Using PBE in VASP 6.6.1, we calculate the effective electron mass of 11 crystals of space group P6_3mc one after the other until one reaches 0.19 mₑ within 0.01 mₑ.

Previous calculations provide the band gap of all candidates, and the following table summarizes them.

```
candidate  band gap (eV)
AlGa2As3            0.51
GaPb3PO7            2.57
MgO                 3.46
MgZn2O3             1.32
Zn2GeO3             0.83
MgTe                2.34
K6HgTe4             1.32
Al3GaPN3            1.12
CdS                 1.05
MgS                 3.36
MgSe                2.55
```

Earlier calculations on crystals of space group P6_3mc reveal a trend: the crystals with a larger band gap mostly show a larger effective electron mass as well. The search follows this trend.

We begin with AlGa2As3, which gives 0.04 mₑ.

The value lies below the target. We therefore choose MgZn2O3, with a larger band gap of 1.32 eV, and obtain 0.22 mₑ.

A straight line through the last two results puts the target at a band gap of about 1.19 eV. Among the remaining candidates, Al3GaPN3 comes nearest (1.12 eV), and it gives 0.19 mₑ.

With this crystal the search reaches its goal. It takes three runs in all.